At which biaxial strain in the (0001) plane does the density of Mg2WB6 (P6/mmm) reach 5.932 g/cm³, within 0.020 g/cm³? We answer this with PBEsol calculations in VASP 6.6.1. Only the settings -1, 0, +1 and +2 % are available, so the search is limited to these values.

First setting: 0 %. Result: 5.995 g/cm³. Our value is too high, and stretching a crystal usually lowers its density. The search therefore moves to +2 %, where we get 5.795 g/cm³. A straight line through the last two runs reaches the target at about +0.6 %. The nearest available setting is +1 %, which gives 5.892 g/cm³. No setting meets the tolerance. The target 5.932 g/cm³ falls between 0 % and +1 %, two neighbouring settings, and the closer of the two is +1 % at 5.892 g/cm³. Interpolating linearly between them gives about +0.6 %.